The task is to find the biaxial strain in the (001) plane at which LaCuSeO (P4/nmm) has a volume per atom of 17.653 Å³, within 0.020 Å³, using r2SCAN+D3(BJ) in VASP. Calculations are available only at the following settings: -2.4, -1.6, -0.8 and 0 %.

At -2.4 %, the first run yields 17.397 Å³. Because stretching a crystal usually gives it more volume and the value so far is too low, -0.8 % is the setting to try next. It gives 17.644 Å³. With this value inside the tolerance, the search is complete after two runs.